The question is which pressure brings the electron mean free path at 300 K of Cu3Au (Cu3Au type) to 37.1 nm, within 0.5 nm. Calculations with PBEsol in the unnamed plane-wave code answer it. The set of possible settings is limited to 0, 5, 10, 15 and 20 GPa.

The search starts at 0 GPa. The result is 32.1 nm. The first setting lay at the edge of the range. The resulting value was too low. The search could only continue in one direction. It continued with 10 GPa. The value there is 37.1 nm. The result lies within the tolerance. No further runs are needed.